Tuning the density of BaCaTi2O6 (I-42m) through the share of Ti replaced by Hf

Which share of Ti replaced by Hf gives BaCaTi2O6 (I-42m) a density of 7.98 g/cm³? We accept any result within 0.10 g/cm³. To find out, we run LDA calculations in VASP 6.6.1. Keep in mind that only a few settings are available. They are 0, 25, 50, 75 and 100 %.

First we try 0 %. We obtain 5.26 g/cm³. A result that is too low at the outermost setting leaves only one direction open. The subsequent run therefore used 25 %, for which the value was 6.01 g/cm³. A straight line through the two latest points crosses the target at roughly 91 %. So we go to 100 %, the nearest setting. This gives 7.95 g/cm³. We have hit the target within the tolerance. The search is over.

For reference, the following table collects all the runs in the order we made them.

| share replaced (%) | density (g/cm³) |
|---|---|
| 0 | 5.26 |
| 25 | 6.01 |
| 100 | 7.95 |